### Finding a crystal with a set density among crystals of two elements

The question for this entry: which of 12 crystals of two elements has a density of 5.499 g/cm³, within 0.200 g/cm³? We calculate the density with PBEsol in VASP, one candidate at a time. The table below lists the mean atomic mass of each candidate, which is already known.

| candidate | mean atomic mass (u) |
|---|---|
| SnSe2 (rutile) | 92.2 |
| RuMo (CsCl type) | 98.5 |
| LiPb (Fd-3m) | 107.1 |
| LiCu3 (Cu3Au type) | 49.4 |
| Al5Cu (Cmmm) | 33.1 |
| NbN (P6_3/mmc) | 53.5 |
| Y2O3 (C2/m) | 45.2 |
| Sb2S3 (Immm) | 67.9 |
| ZrAg (CsCl type) | 99.5 |
| MnW (CsCl type) | 119.4 |
| Ga4N (Pm-3m) | 58.6 |
| Mo3O (P-31c) | 76.0 |

To pick candidates we lean on earlier results for crystals of two elements: those with a higher mean atomic mass mostly have a higher density.

We start with LiPb, which gives 7.229 g/cm³. Too high. The next candidate is SnSe2, with a lower mean atomic mass of 92.2 u, and it gives 5.578 g/cm³. That is within the tolerance, so this is the crystal we were looking for.